I search for the thickness of a film with (110) faces that brings the density of states near the Fermi level of Al2CoIr (Heusler) to 1.20 states/eV per atom ± 0.04 states/eV per atom, calculating with PBEsol in GPAW. The settings I can compute are limited to 4.1, 8.3, 12.4 and 16.5 Å.

Run one, at 12.4 Å: 0.41 states/eV per atom. The value is below the target. To find the direction, I run a second point at 4.1 Å, which gives 1.21 states/eV per atom. This meets the target within the tolerance, which ends the search after two runs.